The aim of this part is to find the biaxial strain in the (010) plane at which the band gap of SnSiO4 (Cmmm) reaches 1.06 eV, to within 0.02 eV, using PBE calculations in SIESTA. Only the settings 0, +0.5, +1 and +1.5 % were available for the runs.

The first run, at 0 %, gives 1.31 eV. Run one used an end setting and came out too high. That leaves settings on one side only. Next is +0.5 %, which gives 1.19 eV. A straight line through the last two runs reaches the target at about +1.04 %, so the next run was made at the nearest available setting, +1 %, which gives 1.07 eV. This value is sufficiently close to the target, and so no further runs were needed.